# Screening point defects in crystals that contain sulfur by change in volume per atom

The target is a change in volume per atom of 0.497 %, within 0.100 %, among 12 point defects in crystals that contain sulfur. Each candidate's change in volume per atom is calculated in turn with rVV10 in the unnamed plane-wave code. For each candidate, the distance to the site's neighbours is known from previous calculations:

```
candidate  crystal structure                      defect  mean distance to neighbours (Å)
SnS2               CdI2 type  Zr-doped, cell of 27 atoms                             2.62
TiS2               CdI2 type  Br-doped, cell of 27 atoms                             2.72
CdSn5S6                   Pm  Al-doped, cell of 24 atoms                             2.31
ZrS2               CdI2 type   C-doped, cell of 27 atoms                             2.19
Ga8Se5S3                P3m1   P-doped, cell of 48 atoms                             2.37
SiS2               CdI2 type  Sn-doped, cell of 72 atoms                             2.89
ZrPtTeS3                P3m1  Fe-doped, cell of 24 atoms                             2.48
PtS2               CdI2 type                    8.33% Sb                             2.66
Mo4Te5S3                  Cm  Cl-doped, cell of 24 atoms                             2.57
GeS2                P4_2/nmc  Br-doped, cell of 24 atoms                             2.59
WMo3Te4S4               P3m1  Re-doped, cell of 36 atoms                             2.59
VMoTe3S                 P3m1  As-doped, cell of 24 atoms                             2.48
```

For point defects in crystals that contain sulfur, earlier results show a larger change in volume per atom mostly in those with a larger distance to the site's neighbours. The search follows this. First candidate: Fe-doped ZrPtTeS3, giving −1.623 %. That is too low, so the next candidate has a larger distance to the site's neighbours: PtS2 with 8.33% Sb, at 2.66 Å. It gives 0.437 %. This crystal is the one being sought, so the search ends after two runs.